For PbSe (rock salt), we searched for the share of Pb replaced by Cd yielding a density of 6.9 g/cm³ within 0.1 g/cm³, with each run calculated at the r2SCAN level in the unnamed code. Runs can be carried out only at 0, 25, 50, 75 and 100 %, with no intermediate settings.

A first calculation at 0 % gives a value of 8.1 g/cm³. With the first run placed at one end of the range of settings and its result too high, all remaining candidates lie on a single side. Among them, 50 % comes next, and it gives 7.5 g/cm³. According to a linear estimate from the last two runs, the target is reached at about 100 %. At 100 %, the closest available setting, we find 6.9 g/cm³. The value is within the tolerance, which ends the search.